Goal: an effective electron mass of 0.863 mₑ, with a tolerance of 0.030 mₑ. Candidates: 14 crystals of three elements. Method: LDA in SIESTA 5.4.2, one crystal per run.

For each candidate, earlier calculations have already given the band gap:

| candidate | structure | band gap (eV) |
|---|---|---|
| CsCdF3 | cubic perovskite | 3.241 |
| CaSeO4 | P6_222 | 2.938 |
| HfTiO4 | I4_1md | 2.355 |
| NaLi7Se4 | P-43m | 3.191 |
| Mg6TeSe5 | R3 | 2.350 |
| CaZn2P2 | P-3m1 | 0.722 |
| NaLiCl2 | P4/mmm | 5.650 |
| HfGeO4 | Cmmm | 1.409 |
| BeHgS2 | P3m1 | 0.652 |
| MgPbF4 | P4/mmm | 3.491 |
| Y3ScO6 | R3 | 4.500 |
| Sr2ZnN2 | I4/mmm | 0.716 |
| BaLiH3 | cubic perovskite | 2.012 |
| Zn2SeS | Cm | 1.787 |

The choice rests on earlier results for crystals of three elements. There, the effective electron mass is mostly larger where the band gap is larger.

Sr2ZnN2 comes first, with an effective electron mass of 0.334 mₑ. Too low. A crystal with a larger band gap comes next: MgPbF4, at 3.491 eV. It gives 0.866 mₑ. MgPbF4 meets the target with 0.866 mₑ, after two runs.